Calculations with LAK in VASP determine the minimum direct gap of 10 crystals of three elements, one at a time, until one comes to 2.64 eV, within 0.10 eV. The crystal structures were relaxed beforehand with PBEsol. The mean atomic mass is already known for each candidate:

```
candidate	structure	mean atomic mass (u)
ZnCdSe2	P3m1	83.9
Mg2SeS	P6_3mc	39.9
HfSiGe2	P3m1	88.0
Li2ZrN2	P-3m1	26.6
YAlO3	R32	32.8
ZnIn2O4	spinel	51.3
Li3ICl2	I4/mmm	36.4
Zr2Pb3O7	I4/mmm	76.3
HfSnO4	R-3m	60.2
Sc3GaN4	R-3m	32.6
```

Among crystals of three elements, a higher mean atomic mass has mostly gone with a smaller minimum direct gap in earlier results. The search uses this to pick the next candidate.

The first candidate is ZnCdSe2, with a minimum direct gap of 1.69 eV. This is too low, so a crystal with a lower mean atomic mass is next: Zr2Pb3O7, at 76.3 u. It gives 2.65 eV. The search ends with this crystal, which meets the target of 2.64 eV after two runs.